The question is which of 14 crystals of three elements has an effective electron mass of 0.19 mₑ, to within 0.04 mₑ. The effective electron mass is calculated for one candidate at a time with PBEsol+U in VASP. These runs used structures relaxed previously with r2SCAN.

For each candidate, the minimum direct gap from previous calculations is listed below.

| candidate | minimum direct gap (eV) |
|---|---|
| NaCuO (I4/mmm) | 1.83 |
| Zn5CdS6 (P3m1) | 1.62 |
| SiPbO3 (Amm2) | 1.35 |
| KCuO (I4/mmm) | 1.85 |
| HfSn3O8 (C222) | 2.53 |
| PbTiO3 (Amm2) | 2.69 |
| Zr3HfO8 (C222) | 3.99 |
| HfSi3O8 (C222) | 4.82 |
| CuSbF4 (R-3m) | 2.83 |
| PbZrO3 (Amm2) | 2.83 |
| HfPbO3 (Amm2) | 2.79 |
| SiCO4 (Imm2) | 5.55 |
| SnSiO4 (Imm2) | 2.87 |
| Cd2SeS (R3m) | 0.59 |

Previous results suggest that, for crystals of three elements, the effective electron mass is mostly larger where the minimum direct gap is larger. Candidates are picked with this in mind.

The calculation for SiCO4, the first candidate, gives 0.68 mₑ. Above target, hence a candidate with a smaller minimum direct gap: Zr3HfO8, with 3.99 eV, giving 0.62 mₑ. As the result is above the target, the next candidate should have a smaller minimum direct gap. CuSbF4, at 2.83 eV, comes out at 1.22 mₑ. The rule of thumb fails for CuSbF4, whose result is further off than before. So more than minimum direct gap is at work here. Carrying on. Since that is too high, SiPbO3 is run next for its smaller minimum direct gap (1.35 eV). It gives 0.22 mₑ. This crystal is the one sought, and the search ends.